To find the pressure at which the lattice parameter a of BN (zinc blende) comes to 3.606 Å (within 0.001 Å), I ran PBEsol calculations in the unnamed plane-wave code. Keep in mind that calculations could only be done for 0, 1.5, 3 and 4.5 GPa.

At 4.5 GPa, the first calculation comes out at 3.592 Å. Given that pressure usually shortens the lattice parameters and that the result is too low, 1.5 GPa is next. That run returned 3.601 Å. From a linear estimate through the last two runs, the target should be near -0.2 GPa. The closest available setting, 0 GPa, gives 3.606 Å. That is within tolerance of the target, so the search stops here.